This work finds, by PBE calculations with VASP, the strain along [010] under uniaxial stress for which the density of Co7Ru (Amm2) equals 9.431 g/cm³ to within 0.008 g/cm³. Within this study, simulations are restricted to -1, 0, +1 and +2 %.

At -1 %, the initial calculation yields 9.533 g/cm³.
At this stage the result is too high. It is known that stretching a crystal usually lowers its density. The search therefore moves to +1 %, which yields 9.426 g/cm³.
The search ends at +1 % with 9.426 g/cm³, after two runs.
Between the runs, interpolation puts exactly 9.431 g/cm³ at approximately +0.91 %.